Which of the crystals of four elements has the band gap I want?

Among 12 crystals of four elements, I looked for a band gap of 2.0 eV to within 0.2 eV, calculating one candidate at a time with LDA (VWN) in FLEUR MaX-R8.1. The structures themselves come from an earlier relaxation with r2SCAN.

The table gives the mean atomic mass of each candidate, which I knew beforehand:

```
candidate	structure	mean atomic mass (u)
Ta2Nb2CN3	P4/mmm	75.22
AgPtW3Mo3	Pmmm	142.79
KNaNb2O6	R3m	34.39
Cu2ZnSnS4	Ama2	54.93
CsScTl2F6	I4/m	70.06
MgPb2Se2S	P3m1	104.78
CaHfAl2O6	P4/mmm	36.85
Zn3Cd3Se2S4	P3m1	68.30
Na2LaYO4	C2/m	42.22
NaHf2BiO6	P4/mmm	68.49
Pb4Te2SeS	Pmm2	149.38
SrCaZr2O6	P4/mmm	40.61
```

Earlier results offer a useful hint for crystals of four elements. Those with a higher mean atomic mass mostly have a smaller band gap, so I chose with that in mind.

The first candidate is Pb4Te2SeS, and its band gap comes out as 0.3 eV.

The result is below the target, so I picked MgPb2Se2S, whose mean atomic mass is lower at 104.78 u. It gives 0.3 eV.

Falling short of the target, I turned to a crystal with a lower mean atomic mass, Cu2ZnSnS4 at 54.93 u. It gives 0.0 eV.

Against the rule of thumb, the result for Cu2ZnSnS4 drifted away from the target. The mean atomic mass alone does not decide, and I went on. Falling short of the target, I turned to a crystal with a lower mean atomic mass, KNaNb2O6 at 34.39 u. It gives 2.3 eV.

A linear estimate points to a mean atomic mass of roughly 37.07 u. Among the remaining crystals, CaHfAl2O6 is closest at 36.85 u, and its result is 2.1 eV.

With this, the search is over: this crystal is the one I was after.